The aim is to find the pressure at which Cs3Sb (Fm-3m) has a band gap of 2.08 eV to within 0.01 eV. Each run is a PBE0 calculation in PySCF. Before these calculations, the structures were relaxed with PBEsol. Calculations are available only at 0, 0.5, 1, 1.5 and 2 GPa.

We start at 0 GPa and obtain 2.12 eV.

Too high a value from the first run, made at the outermost setting, leaves one side to search. Running 0.5 GPa next yields 2.09 eV.

The tolerance is met, and the search concludes.